We calculate the elastic constant C12 of 16 crystals that contain barium one after another, with MACE-MPA-0 in MACE 0.3.16, until one lands within 4 GPa of 79 GPa. Earlier calculations give the mean nearest-neighbour distance of each candidate:

```
candidate      structure  mean nearest-neighbour distance (Å)
Ba2SrHf3O9         P-3m1                                 2.26
Ba2Hf3PbO9        P4/mmm                                 2.26
BaMg2Sb2           P-3m1                                 3.03
Ba3ZrHfO7           I4mm                                 2.28
BaSrHfPbO6      P4_2/mmc                                 2.27
BaSrHfSnO6        P4/mmm                                 2.24
BaSrH4            P4/mmm                                 2.60
Ba3HfTi2O9         P-3m1                                 2.19
Ba2TaGaO6          Fm-3m                                 2.20
BaS            rock salt                                 3.23
BaBiAsO6            P312                                 2.01
BaSrCa2Sb2O         I4mm                                 2.84
BaSrZrTiO6         F-43m                                 2.18
Ba2Mg             I4/mcm                                 3.80
Ba4ScTa2SbO12     P4/mmm                                 2.20
Ba2AlSbO6          Fm-3m                                 2.17
```

In crystals that contain barium, a larger mean nearest-neighbour distance usually comes with a lower elastic constant C12, according to earlier results. The search relies on this.

The search begins with BaBiAsO6, whose elastic constant C12 is 95 GPa. Since the value is too high, we choose Ba2TaGaO6, whose mean nearest-neighbour distance is larger at 2.20 Å. Its result is 111 GPa. Against the rule of thumb, Ba2TaGaO6 lands further from the target. The mean nearest-neighbour distance is clearly not the only factor. Since the value is too high, we choose BaSrH4, whose mean nearest-neighbour distance is larger at 2.60 Å. Its result is 15 GPa. A straight line through the last two results puts the target at a mean nearest-neighbour distance of about 2.33 Å. Of the remaining candidates, Ba3ZrHfO7 comes closest (2.28 Å) and gives 65 GPa. That is too low, so the next candidate has a smaller mean nearest-neighbour distance: BaSrHfSnO6, at 2.24 Å. It gives 78 GPa. This crystal is the one the search looks for, and the search ends after five runs.